We are given 8 crystals of space group C2 and wish to find one whose minimum direct gap lies within 0.070 eV of 3.307 eV. The minimum direct gap is computed for a single candidate at a time, with vdW-DF-C09 in SIESTA.

The table lists the candidates together with their mean atomic masses, which are already known.

| candidate | mean atomic mass (u) |
|---|---|
| CdGe2SnO7 | 44 |
| Ga2Cu2SeS3 | 55 |
| LiGaAs2O7 | 31 |
| Si2CO6 | 18 |
| MgGe2SnO7 | 36 |
| LiAlAs2O7 | 27 |
| ZnGe2SnO7 | 40 |
| Al2Cu2SeS3 | 45 |

In earlier results for crystals of space group C2, those with a higher mean atomic mass have mostly had a smaller minimum direct gap, so we choose candidates with this in mind.

The search opens with CdGe2SnO7, which gives 1.629 eV. To bring the value up, we move to LiGaAs2O7, whose mean atomic mass of 31 u is lower. Its result is 2.441 eV. Since the value is too low, we choose LiAlAs2O7, with a lower mean atomic mass of 27 u, and obtain 2.884 eV. The target has not been reached, and so the next choice is Si2CO6, with a lower mean atomic mass (18 u). This gives 6.304 eV. Taking the results so far together with the rule that has guided the search, the crystal we are looking for should have a mean atomic mass between 18 u and 27 u. None of the candidates not yet tried falls within that range, so the search ends here. The closest result was that of LiAlAs2O7, at 2.884 eV.